## Share of Sn replaced by Pb and the longitudinal speed of sound of LaSnO (P4/nmm)

The aim was to find the share of Sn replaced by Pb at which the longitudinal speed of sound of LaSnO (P4/nmm) reached 3.261 km/s, within 0.010 km/s. Each run was a SevenNet-0 calculation in SevenNet 0.13.0. Runs were possible only at 25, 50, 75 and 100 %.

The starting point was 75 %, where the value came out as 3.068 km/s. The value was below the target. With only one run the direction was unknown, so a second run followed at 50 %, giving 3.175 km/s. A linear estimate from the last two runs put the target at about 30 %, so the next run was at 25 %, the closest setting available. It gave 3.265 km/s. That value was close enough to 3.261 km/s, and the search stopped there, having taken three runs.

All runs described above are listed below in the order in which they were carried out.

```
share replaced (%),longitudinal speed of sound (km/s)
75,3.068
50,3.175
25,3.265
```